This search finds the pressure for which Ga2O3 (R-3c) reaches a band gap of 2.521 eV, with a tolerance of 0.010 eV. Runs use PBE in ABINIT 10.8.3. Runs are possible only at 0, 1.5, 3 and 6 GPa.

Run 1 is at 0 GPa: 2.443 eV.
The opening run at the end of the available range fell short of the target. With one side excluded, 3 GPa is tried next. It gives 2.594 eV.
A linear estimate from the last two runs puts the target at about 1.5 GPa. The run at 1.5 GPa, the closest setting, gives 2.519 eV.
The target is met within the tolerance, which ends the search.